Calculations with PET-OMat-S in UPET, done one candidate at a time, are used to find which of 9 crystals that contain zinc has a maximum zone-centre phonon frequency without LO shift of 319.3 cm⁻¹ within 5.0 cm⁻¹. Below, the candidates appear with their mean atomic mass, which is known in advance.

```
candidate      structure  mean atomic mass (u)
LuZnInNi           F-43m                103.47
Zn2CoAu           P4/mmm                 96.67
TiZnNi2             Pmmm                 57.66
HfZnPd6           P4/mmm                110.30
ZnPbSbP             Pmm2                106.33
Mn3Zn2In          P4/mmm                 68.40
Li6Zn2Ir6GeSn       Fmm2                 94.82
MnZnCdSe3           Imm2                 78.27
Mg3Zn3As4          P-42m                 56.87
```

For crystals that contain zinc, earlier results show that the maximum zone-centre phonon frequency without LO shift is mostly lower where the mean atomic mass is higher. This rule guides which candidate comes next. The search opens with Mn3Zn2In, whose maximum zone-centre phonon frequency without LO shift comes out as 224.8 cm⁻¹. With the result too low, Mg3Zn3As4 is chosen for its lower mean atomic mass of 56.87 u. It returns 316.7 cm⁻¹. Here the crystal that was looked for is found, and no further candidates are needed.